## MgO (P4_2/mnm): finding the right strain along [001] under uniaxial stress for a target effective hole mass

Looking for the strain along [001] under uniaxial stress that puts the effective hole mass of MgO (P4_2/mnm) at 2.168 mₑ to within 0.008 mₑ, using LAK calculations in VASP 6.6.1. The available settings are limited to -2, -1, 0, +1 and +2 %, and the answer must be sought among these.

We started at 0 % and got 2.048 mₑ. That is too low, and one run doesn't show which way to go, so we tried +1 % next. It gives 2.012 mₑ. The last step went the wrong way, so next is −2 %, on the other side. It gives 2.173 mₑ. This falls within the tolerance of the target, and the search ends after three runs. For the record, interpolation between runs puts exactly 2.168 mₑ at about −1.92 %.

All runs so far, in the order we ran them:

```
strain (%)  hole mass (mₑ)
0                    2.048
1                    2.012
−2                   2.173
```